# Finding the shear strain between [11-20] and [0001] that gives Co4Si3Ge (R3) a target mean nearest-neighbour distance

The goal is a mean nearest-neighbour distance of 2.3203 Å, within 0.0008 Å, for Co4Si3Ge (R3), and the setting we vary is the shear strain between [11-20] and [0001]. All runs use PET-OMat-S in UPET 0.3.1. Only the settings 0, +1.12, +2.25 and +3.38 % are available for runs, so the search is limited to these.

At +2.25 %, the first calculation yields 2.3189 Å.

Since the value is too low and one point alone gives no direction, we try +1.12 % next, which yields 2.3228 Å. The target of 2.3203 Å lies between the results for +1.12 % and +2.25 %, two neighbouring settings, and neither is close enough to count. The search therefore ends with +2.25 % as the closest setting, at 2.3189 Å. Linear interpolation between the two results suggests the target would be reached at about +1.8 %.